Screening crystals of space group P3 for a target density

The goal was to identify which of 12 crystals of space group P3 has a density of 3.69 g/cm³ to within 0.08 g/cm³. For this purpose, the density was calculated with MACE-MPA-0+D3(BJ) in MACE, one candidate after another. Each candidate's mean atomic mass was known beforehand and is given in the table below.

```
candidate    mean atomic mass (u)
Si2SnCO8                     26.2
SiGe3O8                      31.2
Ba2Al3GaO8                   39.5
Si3GeO8                      23.7
Na4TeSeO6                    32.9
Ba2Sc3GaO8                   43.4
Si2GeSnO8                    31.3
Na3S2O                       24.8
BaNa2MgPNO8                  27.2
Sc2AlGa3PN5                  35.6
Ba2GaIn3O8                   58.3
SiGeSn2O8                    38.8
```

Earlier results for crystals of space group P3 show that those with a higher mean atomic mass mostly also have a higher density, and this trend guided the choice among the candidates.

For the first candidate, Si2SnCO8, we obtain a density of 2.90 g/cm³.

The value falls short of the target, and we therefore selected Sc2AlGa3PN5, whose mean atomic mass of 35.6 u is higher. Its calculation gives 4.51 g/cm³.

Going by a linear estimate through the last two results, the target lies at a mean atomic mass near 30.8 u. Among the remaining crystals, SiGe3O8 is closest with 31.2 u, and it gives 2.99 g/cm³.

A straight line through the last two results puts the target at a mean atomic mass of about 33.2 u. Of those left, Na4TeSeO6 comes nearest (32.9 u), and it gives 3.74 g/cm³.

This crystal is therefore the one sought, and the search ended after four runs.